Goal: find the biaxial strain in the plane normal to [001] at which the volume per atom of LiNbO3 (R-3c) equals 10.79 Å³ to within 0.03 Å³. Method: r2SCAN calculations in the unnamed plane-wave code. Runs can be done at -3.12, 0, +0.76 and +1.32 %, and at no other setting.

At 0 %, the first run gives 10.62 Å³. At this point the result is too low. It is known that stretching a crystal usually gives it more volume. Applying this, the next setting is +0.76 %, and the run gives 10.73 Å³. The linear estimate from the last two runs is about +1.17 %. At +1.32 %, the nearest available setting, the result is 10.80 Å³. The target is reached at +1.32 %, where the result is 10.80 Å³. This required three runs.